**Search over strain along [001] under uniaxial stress for the density of ZrHfC2 (P4/mmm)**

Goal: find the strain along [001] under uniaxial stress at which the density of ZrHfC2 (P4/mmm) reaches 9.46 g/cm³, within 0.01 g/cm³. Calculations with PBE in VASP. The grid of settings is fixed at -0.5, 0, +0.5 and +1 %, so every run has to use one of these.

Starting at 0 %: 9.53 g/cm³. Current result: too high. Because stretching a crystal usually lowers its density, +0.5 % is the setting to try next. The run gives 9.49 g/cm³. Straight-line estimate: +0.88 %. Next run at +1 %, the nearest available, returns 9.46 g/cm³. The target is met within tolerance after three runs. No further runs.

Runs so far, in the order they were carried out:

```
strain (%),density (g/cm³)
0,9.53
0.5,9.49
1,9.46
```